Setting the minimum direct gap of CdTe (wurtzite) by means of the biaxial strain in the (11-20) plane

I searched for the biaxial strain in the (11-20) plane at which the calculated minimum direct gap of CdTe (wurtzite) equals 0.392 eV within 0.020 eV. All runs used PBEsol in the unnamed plane-wave code. Only a fixed set of settings could be run, namely 0, +1, +2 and +3 %.

I began at 0 %, which gave 0.688 eV. At the extreme setting used first, the result came out too high. This left settings on one side only, and the following run, at +1 %, gave 0.594 eV. According to a linear estimate, the target lies at about +3.1 %. The run at +3 %, as close to this as the settings allow, gave 0.387 eV. This is within the tolerance, so the search ended there after three runs.